The question addressed is which pressure brings the minimum direct gap of AlN (wurtzite) to 6.354 eV, within 0.010 eV. Answers are obtained from PBE0@PBE calculations carried out in GPAW. The geometries were taken from an earlier relaxation with PBEsol. Within this study, a crystal can be evaluated at 0, 1.5, 3, 4.5 and 6 GPa only.

Starting at 0 GPa, one obtains 6.174 eV. The initial calculation was made at an extreme setting and produced a value below the target. This leaves only settings on one side, and the search proceeds to 1.5 GPa, for which the result is 6.245 eV.

Drawing a straight line through the two most recent points, one expects the target at roughly 3.8 GPa. The run at 4.5 GPa, the nearest available setting, gives 6.380 eV. The results at 1.5 GPa and 4.5 GPa enclose the target. The intermediate setting 3 GPa is therefore tried, with the result 6.314 eV. The settings 3 GPa and 4.5 GPa are neighbours, and the target of 6.354 eV lies between their results, but neither result is within the tolerance. The closer of the two is 4.5 GPa, with 6.380 eV. A linear interpolation between them reaches the target at about 3.9 GPa.